## A crystal with a target electron affinity from a set of films that contain selenium

One candidate at a time, PBE calculations in GPAW 26.7.0 give the electron affinity of 10 films that contain selenium, until one reaches 4.316 eV within 0.080 eV.

The band gap of each candidate is known from earlier calculations:

```
candidate	crystal structure	film	band gap (eV)
Ge2SnTe2Se(010)	Cm	4.2 Å	0.728
Li3LaSeC(11-20)	P3m1	8.1 Å	1.124
Zn6Se5S(010)	Cm	6.0 Å	2.022
ZrSnSe4(110)	Imma	5.4 Å	0.729
NaGaSe2(101)	I4/mcm	9.9 Å	1.923
MgCdSeS(11-20)	R3m	6.3 Å	2.175
In2SeS2(100)	C2	19.8 Å	0.429
Mg3Te2Se(10-10)	P6_3mc	3.9 Å	2.656
Hg2SeS(10-10)	P6_3mc	11.3 Å	0.289
Si5Se2S8(110)	–	10 Å, Se at the surface	2.111
```

Among films that contain selenium, a larger band gap has mostly gone with a smaller electron affinity in earlier results. The search uses this as a guide.

The first candidate is In2SeS2(100), with an electron affinity of 5.502 eV.

Too high, so we move to a larger band gap: Li3LaSeC(11-20), with 1.124 eV, gives 2.099 eV.

A linear estimate from the last two results gives a band gap of about 0.671 eV. The closest remaining candidate, Ge2SnTe2Se(010) at 0.728 eV, yields 3.917 eV.

After three runs, the search ends without a match. The results so far and the rule guiding the search place the wanted band gap between 0.429 eV and 0.728 eV, and no untried candidate falls in that range. The closest result was that of Ge2SnTe2Se(010), at 3.917 eV.